Which of these 11 crystals of space group C2 comes to a density of 5.635 g/cm³ within 0.100 g/cm³? Candidates are taken one at a time, with r2SCAN+rVV10 calculations in VASP. Each candidate's mean atomic mass is already on hand and is given in the table below.

<table>
<tr><th>candidate</th><th>mean atomic mass (u)</th></tr>
<tr><td>MgGeSn2N4</td><td>48.80</td></tr>
<tr><td>Si11C</td><td>26.75</td></tr>
<tr><td>Na2TaNbO6</td><td>41.58</td></tr>
<tr><td>MgSnP2S6</td><td>39.73</td></tr>
<tr><td>Li2TaNbO6</td><td>38.37</td></tr>
<tr><td>Si2GeO6</td><td>24.98</td></tr>
<tr><td>Ti2MoSn2Se10</td><td>81.25</td></tr>
<tr><td>CrAgP2Se6</td><td>69.56</td></tr>
<tr><td>K2TaNbO6</td><td>44.80</td></tr>
<tr><td>ScInSi2O7</td><td>29.81</td></tr>
<tr><td>CdGe2SnO7</td><td>44.40</td></tr>
</table>

Earlier results for crystals of space group C2 show that those with a higher mean atomic mass mostly have a higher density, which guides the choice here.

1. We begin with Si11C. Its density is calculated as 2.466 g/cm³.
2. Below target, hence a candidate with a higher mean atomic mass: CrAgP2Se6, with 69.56 u, giving 4.957 g/cm³.
3. The last two results, joined by a straight line, point to a mean atomic mass of about 81.21 u. Running Ti2MoSn2Se10 (81.25 u), the nearest remaining, gives 5.694 g/cm³.

That matches the target of 5.635 g/cm³. Search closed after three runs.